Workflow record: density of CoIrSiGe (P2_1) controlled by strain along [001] under uniaxial stress

Runs with r2SCAN in the unnamed code were made to find the strain along [001] under uniaxial stress at which CoIrSiGe (P2_1) had a density of 11.27 g/cm³, within 0.01 g/cm³. The workflow allowed runs at -2, -1, 0, +1 and +2 % and at no other settings.

Starting at 0 %, the calculated value was 11.33 g/cm³. The run left the value too high. As stretching a crystal usually lowers its density, the setting was moved to +1 %, and the result was 11.30 g/cm³. A linear estimate from the last two runs put the target at about +2.0 %, so the next run was made at the nearest available setting, +2 %. It gave 11.27 g/cm³. This value was accepted as within the tolerance, which ended the search.